So, for RuSe2 (Pa-3): which pressure brings its bulk modulus to 183.45 GPa, to within 1.00 GPa? We'll work it out with PBEsol, using Quantum ESPRESSO. Keep in mind that the choices are 0, 1.5, 3, 4.5 and 6 GPa. We can't do a run at any other setting.

Our first run is at 0 GPa, and it comes out at 161.59 GPa. Here the first run already used the outermost setting and landed too low. With only one side left to try, we take 1.5 GPa, and the result is 169.01 GPa. A straight line through the last two runs hits the target at about 4.4 GPa. The nearest setting we can use is 4.5 GPa, which gives 183.41 GPa. This is close enough to 183.45 GPa, within the tolerance, so the search is done after three runs.